The question to be answered is at which pressure the product of resistivity and mean free path of OsO2 (rutile) reaches 14.76 ×10⁻¹⁶ Ω m², within 0.02 ×10⁻¹⁶ Ω m². It is answered by calculations with PBEsol in the unnamed plane-wave code. It is assumed that runs are possible at 0, 5, 10 and 15 GPa and at no other settings.

At 0 GPa, the calculation yields 15.17 ×10⁻¹⁶ Ω m². A result that is too high was obtained at the extreme setting used first. Hence only the settings on the remaining side need be considered. With 5 GPa, the value 15.09 ×10⁻¹⁶ Ω m² is found. The last step went in the right direction but not far enough, so the setting is moved further, to 10 GPa. This gives 14.93 ×10⁻¹⁶ Ω m². From a linear estimate based on the last two results, the target should be reached near 15.3 GPa. The run is therefore made at 15 GPa, the closest setting available, and 14.77 ×10⁻¹⁶ Ω m² is obtained. The result agrees with the target within the tolerance, so the search is stopped after four runs.